### Search over biaxial strain in the (010) plane for the wanted density of Al6Ni5Pd (C2/m)

The question for Al6Ni5Pd (C2/m) is at which biaxial strain in the (010) plane its density reaches 6.341 g/cm³, within 0.009 g/cm³. We are answering it with PBEsol calculations in VASP. The available settings are -1.5, -0.75, 0, +0.75 and +1.5 %, and nothing in between can be run.

First up is the run at 0 %, which gives 6.394 g/cm³. So far the result is too high. Since stretching a crystal usually lowers its density, we moved to +0.75 % next, and that gave 6.365 g/cm³.

A straight line through the last two runs reaches the target at about +1.37 %. The nearest setting we can use is +1.5 %, which gives 6.321 g/cm³. This search finds no suitable setting. The results for +0.75 % and +1.5 %, which are neighbours, enclose 6.341 g/cm³ without either falling inside the tolerance. +1.5 % gets closest, with 6.321 g/cm³, and a linear interpolation suggests about +1.16 % would be needed.